What biaxial strain in the (0001) plane brings the density of AlGa3O6 (R3) to 5.437 g/cm³, within 0.020 g/cm³? This was settled by calculations with PBE, using VASP. The settings at which runs are possible are limited to 0, +1.5, +3 and +4.5 %.

The search was started at +4.5 %, where 5.323 g/cm³ was obtained. So far the value is too low. The next setting, +1.5 %, was picked on the side indicated by the fact that stretching a crystal usually lowers its density, and it gave 5.543 g/cm³. A straight line through the last two results gives about +2.9 % for the target. The nearest available setting is +3 %, which gave 5.432 g/cm³. This agrees with the target of 5.437 g/cm³ within the tolerance. In total, three runs were made.